On the choice of strain along [010] under uniaxial stress that gives TaW2Mo (P2/m) a desired density

For TaW2Mo (P2/m), the aim is to find the strain along [010] under uniaxial stress at which the density comes to 16.28 g/cm³ within 0.01 g/cm³. Calculations with PBE, carried out in CP2K 2026.2, settle the matter. Only the settings -2, -1, 0, +1 and +2 % are open to calculation, which means that the value in question has to be located within this fixed set.

Starting at 0 %, one obtains 16.30 g/cm³. It is known that stretching a crystal usually lowers its density. With the current value too high, this fixes the side on which the search must continue, and the run with +1 % returned 16.24 g/cm³. The search ends without a setting that meets the tolerance. The neighbouring settings 0 % and +1 % give results on either side of 16.28 g/cm³, but neither lies close enough to it. The nearer of the two is 0 %, with 16.30 g/cm³, and a straight line between the two results reaches 16.28 g/cm³ at about +0.3 %.